We want to find the biaxial strain in the (100) plane at which the volume per atom of SnSiO4 (C2/m) comes to 19.74 Å³, to within 0.05 Å³, and use PBEsol calculations in the unnamed plane-wave code for this purpose. Runs exist for -2, -1, 0, +1 and +2 % and for no other settings, so the question has to be answered on this grid.

The search begins at 0 %, where the value is 19.19 Å³. Our current result is too low. We know from physics that stretching a crystal usually gives it more volume. This points to +2 % as the next setting, and the calculation gives 19.71 Å³. This result is close enough to the target of 19.74 Å³, and the search stops after two runs.